Searching crystals that contain tantalum for a target Young's modulus

The aim here is to find, among 12 crystals that contain tantalum, one with a Young's modulus of 442.71 GPa to within 20.00 GPa. Each candidate gets its own LDA calculation in GPAW 26.7.0, one after the other. The table below collects the volume per atom of each candidate, taken from earlier calculations.

\begin{tabular}{lrr}
\hline
candidate & structure & volume per atom (Å³) \\
\hline
TaNbC2 & P-3m1 & 11.3 \\
TiTaCu2 & Heusler & 13.9 \\
BaTaNO2 & P4/mmm & 13.3 \\
TaClF3 & cubic perovskite & 12.7 \\
TaVF & Cm & 12.9 \\
TiTaRuW & F-43m & 14.9 \\
HfTaC2 & P4/mmm & 11.3 \\
Ba2TaAsO6 & Fm-3m & 13.7 \\
TaRh3 & Cu3Au type & 14.0 \\
TaB2 & P6/mmm & 8.8 \\
TaNbC2 & P4/mmm & 10.7 \\
TaNbRuW & F-43m & 15.5 \\
\hline
\end{tabular}

Previous calculations on crystals that contain tantalum show a pattern: where the volume per atom is larger, the Young's modulus is mostly lower. This steers our choice.

1. First up is TaNbRuW, with a Young's modulus of 321.95 GPa.
2. Since we fell short, the next candidate is TiTaCu2, whose volume per atom is smaller at 13.9 Å³. It comes out at 88.00 GPa.
3. With TiTaCu2, the value went the wrong way. So the volume per atom is only part of the picture, and we continue. Since we fell short, the next candidate is TaNbC2 (P4/mmm), whose volume per atom is smaller at 10.7 Å³. It comes out at 613.69 GPa.
4. The value is too high, so we went for TaClF3, which has a larger volume per atom of 12.7 Å³. It gives 140.92 GPa.
5. To bring the value up to the target, we chose a crystal with a smaller volume per atom, namely TaNbC2 (P-3m1) at 11.3 Å³. The result is 439.36 GPa.

This is the one we were looking for, found after five runs.